At what strain along [100] under uniaxial stress does the mean nearest-neighbour distance of HfTi3O8 (Immm) come to 1.9565 Å, within 0.0007 Å? The runs below, done with PBEsol in the unnamed plane-wave code, answer this. Keep in mind that we can run it at -0.8, 0, +0.8 and +1.6 %, and at no other setting.

The first run was at +0.8 %, with a result of 1.9610 Å.

Up to now the value is too high. It is known that stretching a crystal usually moves its atoms apart. Following that, the search moves on to 0 %, where the result is 1.9560 Å.

That meets the target within the tolerance, so there was no need to go further. In all, the search used two runs.